The aim was to identify the biaxial strain in the (0001) plane at which Zr10Al3Sb3 (P-62m) has a volume per atom of 21.4 Å³, within 0.1 Å³. To this end, PBE calculations were carried out with VASP 6.6.1. The search is limited to the values -2.4, -1.2, 0, +1.2 and +2.4 %, at which calculations can be performed.

A value of 21.8 Å³ resulted from the initial run at 0 %.

The value obtained so far was too high. Since stretching a crystal usually gives it more volume, the search moved to −1.2 %, which gave 21.4 Å³. This result agrees with the target within the tolerance, so that no further runs were required.